Al6Se5S (single layer): biaxial strain in its plane required for a specified minimum direct gap

Calculations with LDA in CP2K are used to find the biaxial strain in its plane at which Al6Se5S (single layer) has a minimum direct gap of 2.007 eV, within 0.004 eV. The crystal structures were relaxed beforehand with a different method, PBEsol. The workflow accepts 0, +0.5, +1 and +2 % as settings and no others.

The search starts at 0 %, where the result is 2.047 eV. With the first run at an end of the range and its value too high, only one direction is left to explore. The workflow continues with +0.5 %: 2.027 eV. Drawing a straight line through the last two results puts the target near +1.00 %. The next run uses +1 % and gives 2.007 eV. This value is close enough to the target, and the search stops here.